Which of the films that contain bromine has the wanted ionisation energy

The task is to find, among 9 films that contain bromine, one with an ionisation energy of 6.92 eV, to within 0.09 eV. Each candidate is calculated separately with HSE06@PBE in GPAW. All structures were first relaxed with LDA. Only then were the listed properties calculated, with a different method.

Values of the band gap for all candidates, known from earlier calculations, are given here.

| candidate | crystal structure | film | band gap (eV) |
|---|---|---|---|
| Na2BrCl(11-20) | R-3m | 15.9 Å | 5.3 |
| RbGaBrF3(100) | – | 7 Å, Br at the surface | 5.5 |
| RbBr(110) | CsCl type | 11.2 Å | 4.9 |
| Na4Br2O(001) | I4/mmm | 21.8 Å | 3.8 |
| K2BrCl(10-10) | R-3m | 7.6 Å | 3.8 |
| CsPbBr3(010) | Pnma | 4.5 Å | 4.1 |
| NaYAsBr(11-20) | R3m | 16.5 Å | 2.3 |
| MgSn2Br6(10-10) | P-31m | 18.2 Å | 2.6 |
| Y3C2Br(11-20) | P-3m1 | 7.2 Å | 1.1 |

To choose among the candidates, we use what earlier results for films that contain bromine show: a larger band gap mostly comes with a higher ionisation energy.

First calculated is NaYAsBr(11-20), and the result is 4.58 eV. The result falls short, and the next choice is RbBr(110), whose band gap of 4.9 eV is larger. It yields 6.05 eV. That is too low, so the next candidate has a larger band gap: RbGaBrF3(100), with 5.5 eV. It gives 7.82 eV. A linear estimate through the last two results gives a band gap of about 5.2 eV. Next is Na2BrCl(11-20), with 5.3 eV, the closest among the remaining candidates. The result is 6.92 eV. This crystal is the one that was looked for, so the search ends here.